**Searching among crystals that contain selenium for a target minimum direct gap**

The question is which of 13 crystals that contain selenium reaches a minimum direct gap of 1.9 eV, to within 0.1 eV. Each candidate is calculated in turn using HSE06 in VASP 6.6.1. The crystal structures had been relaxed with PBEsol before these calculations. The following table gives the known mean atomic mass of each candidate.

\begin{tabular}{lrr}
\hline
candidate & structure & mean atomic mass (u) \\
\hline
CdHgTeSe & Pmm2 & 130 \\
Hg4SeS3 & P3m1 & 122 \\
MgPb2SeS2 & P3m1 & 97 \\
AlAgSeS & Cc & 61 \\
Cd2PbSe3 & Imm2 & 111 \\
Pb3TeSe2 & P-3m1 & 151 \\
MgPb2Se2S & Cmc2\_1 & 105 \\
Zn4Se3S & P-43m & 66 \\
CdHgTeSe & P3m1 & 130 \\
MgCdTeSe & Pmm2 & 86 \\
MgCdSe2 & R-3m & 74 \\
TiSeS & I2\_12\_12\_1 & 53 \\
LiAsSe2 & C2/m & 60 \\
\hline
\end{tabular}

For crystals that contain selenium, earlier results show that a higher mean atomic mass mostly goes with a smaller minimum direct gap, and the choice of candidates followed this trend. Zn4Se3S is calculated first, with a result of 2.7 eV. Because this is too high, we move to a higher mean atomic mass and calculate MgPb2SeS2, whose mean atomic mass is 97 u. This gives 1.2 eV. A linear estimate from the last two results points to a mean atomic mass of about 83 u. The closest remaining candidate is MgCdTeSe, with 86 u, which gives 2.1 eV. The target was 1.9 eV. Judging by the results and the guiding rule, this requires a mean atomic mass from 86 u to 97 u. No candidate left to try has a value in this window, so the search stops. The nearest value found was 2.1 eV, for MgCdTeSe.